# Finding the biaxial strain in the (001) plane that gives ZrHfTiN3 (Imm2) a chosen strain normal to the plane

We want the biaxial strain in the (001) plane that brings the strain normal to the plane of ZrHfTiN3 (Imm2) to 1.1 %, to within 0.1 %. Calculations with rev-vdW-DF2 in CP2K 2026.2 are used to find it. Calculations are available only at the following settings: -1.5, -0.75, +0.75 and +1.5 %.

Our first setting is -0.75 %. The result is 0.5 %.

So far the result is too low, and a crystal that is stretched in a plane usually gets thinner across it. The search therefore moves to -1.5 %, on the side that corrects this, and obtains 1.1 %.

The result is within the tolerance, which ends the search.